**Locating the biaxial strain in the (0001) plane at which CoNiSi4 (R-3m) attains a target density**

The question addressed is which biaxial strain in the (0001) plane brings the density of CoNiSi4 (R-3m) to 5.080 g/cm³, within 0.008 g/cm³. Answers are obtained from PBEsol calculations carried out in VASP. Within this study, a crystal can be evaluated at -2.4, -1.6, -0.8 and 0 % only.

The initial setting is 0 %. This gives 5.025 g/cm³. So far the value is too low. It is known that stretching a crystal usually lowers its density. The search therefore moves to −1.6 %, and the result is 5.133 g/cm³.

A straight line through the last two results reaches the target at about −0.81 %. The nearest available setting, −0.8 %, gives 5.081 g/cm³. This value satisfies the tolerance, and the search therefore ends.